For BN (wurtzite), the biaxial strain in the (0001) plane is sought at which the mean nearest-neighbour distance comes to 1.5490 Å, within 0.0020 Å. Each run is a calculation with PET-OMat-S in UPET 0.3.1. The set of settings at which calculations were possible is limited to -2.25, -1.5, -0.75 and 0 %.

The first calculation, at 0 %, gives 1.5661 Å. Given that the present result is too high, and given that stretching a crystal usually moves its atoms apart, the appropriate next setting is -1.5 %. It gives 1.5454 Å. Since the results at -1.5 % and 0 % bracket the target, a run is made at -0.75 %, which lies between them. The value obtained is 1.5554 Å. Between the adjacent settings -1.5 % and -0.75 % the result passes the target of 1.5490 Å, but neither lies within the tolerance. The nearest result is that of -1.5 %, namely 1.5454 Å. By linear interpolation, the target would be reached at about -1.23 %.